### Finding a target elastic constant C33 among crystals of the CdI2 type

Target: an elastic constant C33 of 25.5 GPa, tolerance 2.0 GPa, among 14 crystals of the CdI2 type. The calculations use PET-OMat-S+D3(BJ) in UPET and treat one candidate at a time.

The table lists the volume per atom of every candidate, taken from earlier calculations.

| candidate | volume per atom (Å³) |
|---|---|
| VCl2 | 20.8 |
| ZrSe2 | 24.4 |
| SnS2 | 22.6 |
| HfS2 | 21.5 |
| VBr2 | 24.7 |
| SiO2 | 9.3 |
| MgBr2 | 26.3 |
| SnSe2 | 25.7 |
| MgI2 | 33.5 |
| ZrS2 | 21.8 |
| HfSe2 | 24.3 |
| SiS2 | 18.0 |
| VI2 | 30.6 |
| SiSe2 | 21.4 |

Earlier results for crystals of the CdI2 type show a trend: as the volume per atom grows, the elastic constant C33 mostly falls. This trend steers the choice of the next candidate. For SiO2, the first candidate, the calculation gives 87.4 GPa. That is too high, so the next candidate has a larger volume per atom: MgBr2, at 26.3 Å³. It gives 33.9 GPa. A linear estimate points to a volume per atom of roughly 29.0 Å³. The closest remaining candidate is VI2, with 30.6 Å³. It yields 26.5 GPa. This is the crystal sought. The search takes three runs in all.